**A search over crystals of space group P-3m1 for a given maximum zone-centre phonon frequency without LO shift**

Among 14 crystals of space group P-3m1, I looked for one with a maximum zone-centre phonon frequency without LO shift of 710 cm⁻¹ to within 20 cm⁻¹. The calculations were done with PBE in CP2K, one candidate at a time.

Here is the bulk modulus of each candidate, as known from earlier calculations:

| candidate | bulk modulus (GPa) |
|---|---|
| ScGaAu2Se4 | 51 |
| GaInCu2O4 | 126 |
| CdPb2Te2Se | 44 |
| ScGa2InO6 | 173 |
| KTlBr2 | 14 |
| KTlCl2 | 17 |
| SiSn | 48 |
| PdPtSe2 | 114 |
| Ca2PbCl6 | 38 |
| KTlI2 | 12 |
| InAuSn2 | 39 |
| Pb3SeS2 | 51 |
| ScGaCu2O4 | 138 |
| Ca2PbH6 | 38 |

In earlier results for crystals of space group P-3m1, the ones with a higher bulk modulus were mostly also the ones with a higher maximum zone-centre phonon frequency without LO shift, and that guided the order of the search.

I started with InAuSn2, which gave 123 cm⁻¹.

The value is too low, so the next choice was ScGaCu2O4, whose bulk modulus is higher at 138 GPa. It came out at 713 cm⁻¹.

That matches the target of 710 cm⁻¹ within the tolerance, so this is the crystal I was looking for. It took two runs to find it.